Tuning the mean nearest-neighbour distance of Al2BAsN4 (Cm) by pressure

The mean nearest-neighbour distance of Al2BAsN4 (Cm) is to be brought to 1.757 Å, within 0.001 Å, by choosing the pressure. The calculations use VASP 6.6.1 with PBEsol. Calculations can be done at 0, 2, 4 and 6 GPa and at no other setting.

Starting at 0 GPa, the result is 1.763 Å.

It is known that pressure usually brings the atoms closer together. With the current value too high, the search continues at 4 GPa, which yields 1.753 Å.

By a linear estimate from the last two runs, the target lies at about 2.4 GPa. The next run is at 2 GPa, the nearest available setting, and gives 1.758 Å.

With this value the target of 1.757 Å is met, and no further run is needed.

The table below lists every run described above, in the order in which it was made.

```
pressure (GPa)  mean nearest-neighbour distance (Å)
0                                             1.763
4                                             1.753
2                                             1.758
```